Exercise: at which pressure does the mean nearest-neighbour distance of NaLiNbO2 (P3m1) reach 2.1517 Å, within 0.0030 Å? We answer this with MACE-MPA-0 calculations in MACE 0.3.16. Consider only 0, 2.5, 5, 7.5 and 10 GPa, since runs at any other setting are not possible here.

At 0 GPa, the calculation yields 2.1577 Å. The value so far is too high. Since pressure usually brings the atoms closer together, the next setting is 5 GPa. It gives 2.1259 Å. We next take 2.5 GPa, between 0 GPa and 5 GPa, whose results enclose the target. It gives 2.1407 Å. The settings 0 GPa and 2.5 GPa are neighbours, and the target 2.1517 Å lies between their results, but neither result is within the tolerance. The closer of the two is 0 GPa, with 2.1577 Å. Linear interpolation between the two results reaches the target at about 0.9 GPa.